We determine the pressure at which Zn3Bi2 (Pn-3m) attains a volume per atom of 26.800 Å³ to within 0.100 Å³, using PW91 in SIESTA. Calculations are available only at 0, 1.5, 3 and 6 GPa.

A first calculation at 0 GPa returns 28.029 Å³. The value obtained so far is too high. It is known that pressure lowers the volume per atom, so the search moves to 3 GPa and obtains 26.338 Å³. From a straight line through the last two runs, the target lies near 2.2 GPa. Running at the nearest setting, 1.5 GPa, yields 27.085 Å³. No available setting meets the tolerance. The target 26.800 Å³ falls between the results for 1.5 GPa and 3 GPa, of which 1.5 GPa comes closest at 27.085 Å³, and a straight line between them reaches the target near 2.1 GPa.